# A crystal with the wanted band gap among crystals of space group C2/m that contain oxygen

Using GPAW with LDA, candidates among 9 crystals of space group C2/m that contain oxygen are calculated one by one until one has a band gap of 1.6 eV, within 0.1 eV. Structures used here were first relaxed at the PBEsol level.

Known mean atomic masses of the candidates:

<table>
<tr><th>candidate</th><th>mean atomic mass (u)</th></tr>
<tr><td>ZnSiO3</td><td>28.29</td></tr>
<tr><td>AgNbO3</td><td>49.75</td></tr>
<tr><td>Hf5P5O2</td><td>89.94</td></tr>
<tr><td>MgV2O6</td><td>24.69</td></tr>
<tr><td>Si3GeO8</td><td>23.74</td></tr>
<tr><td>CaV2O6</td><td>26.44</td></tr>
<tr><td>Sr2BiSbO6</td><td>60.20</td></tr>
<tr><td>MgGeO3</td><td>28.99</td></tr>
<tr><td>Si2GeSnO8</td><td>31.29</td></tr>
</table>

Among crystals of space group C2/m that contain oxygen, a higher mean atomic mass mostly goes with a smaller band gap, according to earlier results. The choice follows this.

Run 1 is MgV2O6. Result: 2.4 eV. Since the value is too high, a crystal with a higher mean atomic mass is chosen next. This is AgNbO3, with 49.75 u, and it gives 1.6 eV. It meets the target of 1.6 eV. This is the crystal sought.